On the biaxial strain in the (001) plane at which TiW2 (Cmmm) attains a set volume per atom

Target: a volume per atom of 15.926 Å³ for TiW2 (Cmmm), within 0.020 Å³, reached by adjusting the biaxial strain in the (001) plane. Each run is a PBE calculation in the unnamed plane-wave code. Runs can be performed at the following settings only: -1.5, -0.75, 0, +0.75 and +1.5 %.

At 0 %, the first result is 16.103 Å³. So far the result is too high. It is known that stretching a crystal usually gives it more volume. The next setting was therefore -0.75 %, which gave 15.994 Å³.

A straight line through the two latest results meets the target at about -1.22 %. The setting -1.5 % is taken as nearest and gives 15.886 Å³. -1.5 % and -0.75 % are neighbouring settings. The target of 15.926 Å³ lies between their results, but neither is within the tolerance. The closest is -1.5 %, with 15.886 Å³. Linear interpolation between the two results puts the target at about -1.22 %.